Here the task is to find the biaxial strain in the (010) plane that brings the strain normal to the plane of Ca2TiPtO6 (C2/m) to 0.24 %, with a tolerance of 0.04 %. The runs are done with PBEsol in VASP. Runs are possible at -1, -0.5, +0.5 and +1 %, and at no other settings.

I begin at -1 %, which gives 0.44 %. Since the value is too high and a crystal that is stretched in a plane usually gets thinner across it, I shift to -0.5 %. The result there is 0.22 %.

This is close enough to the target of 0.24 %, and the search ends after two runs. Interpolated between the runs, the setting for exactly 0.24 % comes to about -0.545 %.